We seek the strain along [001] under uniaxial stress at which PbTe (rock salt) has a band gap of 1.641 eV, to within 0.010 eV. The band gap is calculated with PBE0 using PySCF 2.15.1. The crystal structures were relaxed beforehand with PBEsol. Consider only -2.4, -1.2, 0, +1.2 and +2.4 %, since runs at any other setting are not possible here.

The first run, at +1.2 %, gives 1.718 eV. The first value lies above the target. A second run at -1.2 % is needed to find the direction, and it yields 1.666 eV.

A linear estimate based on the last two runs gives about -2.4 %. At -2.4 %, the nearest available setting, the result is 1.609 eV. The settings -2.4 % and -1.2 % are neighbours, and the target 1.641 eV lies between their results, but neither result is within the tolerance. The closer of the two is -1.2 %, with 1.666 eV. Linear interpolation between the two results reaches the target at about -1.7 %.